At what share of Na replaced by K does the mean nearest-neighbour distance of Na3P (P6_3/mmc) come to 3.207 Å, within 0.020 Å? The runs below, done with SevenNet-0 in SevenNet, answer this. Keep in mind that we can run it at 0, 16.7, 66.7, 83.3 and 100 %, and at no other setting.

The first setting tried was 66.7 %, and it gave 3.094 Å.

That is too low, and from one run alone it isn't clear which way to go, so the second run was at 83.3 %. It gave 3.200 Å. That meets the target within the tolerance, so there was no need to go further. In all, the search used two runs.